Among 15 crystals that contain lithium, which has a formation energy of -0.5203 eV/atom, within 0.1000 eV/atom? To find out, we calculated the formation energy of one candidate at a time with PBE in the unnamed code. From earlier calculations, the mean nearest-neighbour distance of each candidate is known. We list these values here.

```
candidate             structure  mean nearest-neighbour distance (Å)
LiNbO3                      R3c                                 1.92
CaLi4LaGe4                 C2/m                                 2.69
Li2BiAsF12                  P-1                                 1.91
Li4Mg3Hg                  Im-3m                                 2.93
Li2CdPt                   F-43m                                 2.76
LiNbAgSbO6                   R3                                 2.03
LiCuB2C2                  P-3m1                                 1.86
Li7Sn2                     Cmmm                                 2.74
Li2Sb2SeS3                   Pm                                 2.54
LiZrTa                 P6_3/mmc                                 2.76
Li2TiAl                 Heusler                                 2.68
Li4Mg2ZnCdAg8              P2/m                                 2.77
BaLiF3         cubic perovskite                                 2.18
LiZr4CuS8                 F-43m                                 2.41
LiMnAsO4                   Pnma                                 1.84
```

Earlier results for crystals that contain lithium show that those with a larger mean nearest-neighbour distance mostly have a higher formation energy. We use this to guide the choice of candidates.

A first calculation for BaLiF3 gives -3.4896 eV/atom.

The result falls short of the target, which points to a crystal with a larger mean nearest-neighbour distance. For Li4Mg2ZnCdAg8, with 2.77 Å, the value is -0.2147 eV/atom.

Fitting a straight line to the last two results gives a mean nearest-neighbour distance of about 2.71 Å for the target. The next candidate is CaLi4LaGe4 (2.69 Å), the nearest one remaining, which gives -0.5413 eV/atom.

With this result, the crystal is identified after three runs.